Task: among 8 films that contain tantalum, find one with a density of states near the Fermi level of 0.248 states/eV per atom, within 0.020 states/eV per atom. Each candidate is calculated separately with r2SCAN in the unnamed plane-wave code. The table below lists the mean nearest-neighbour distance of every candidate, taken from earlier calculations.

```
candidate         crystal structure                    film  mean nearest-neighbour distance (Å)
TaSiGe(0001)                      –  9 Å, Si at the surface                                 2.53
TaNb2N3(11-20)                P-6m2                   8.8 Å                                 2.15
TaNb(010)                      Cmmm                  13.9 Å                                 2.80
Ta4N5(001)                     I4/m                   6.4 Å                                 2.06
Ti2TaBi(110)                 P4/mmm                   9.8 Å                                 2.79
Zr2TaSiC4(11-20)               P3m1                   8.5 Å                                 2.01
Ta10CuRuW8(110)                   –  9 Å, Cu at the surface                                 2.70
HfTa2C3(001)                   Immm                   9.6 Å                                 2.20
```

Earlier results for films that contain tantalum show that those with a larger mean nearest-neighbour distance mostly have a higher density of states near the Fermi level, and this guides the choice.

We start with TaSiGe(0001). Its density of states near the Fermi level comes out as 0.519 states/eV per atom. With the value above the target, TaNb2N3(11-20) is chosen for its smaller mean nearest-neighbour distance of 2.15 Å. It yields 0.513 states/eV per atom. Too high. A smaller mean nearest-neighbour distance is needed, so Zr2TaSiC4(11-20) (2.01 Å) is next, giving 0.257 states/eV per atom. Since the result lies within the tolerance, the search is over and this crystal is the one sought.